The aim is a volume per atom of 13.86 Å³ for SiO2 (P6_222), within 0.30 Å³, and the setting to vary is the share of Si replaced by C. Each run is a PBEsol calculation in ABINIT. My calculations are limited to the following settings: 0, 33.3, 66.7 and 100 %.

Starting at 33.3 %, I find 11.58 Å³. Too low, then. I do not yet know which way to move, so I try 0 %, which gives 13.76 Å³. The result lies within the tolerance of the target, so I am done after two runs.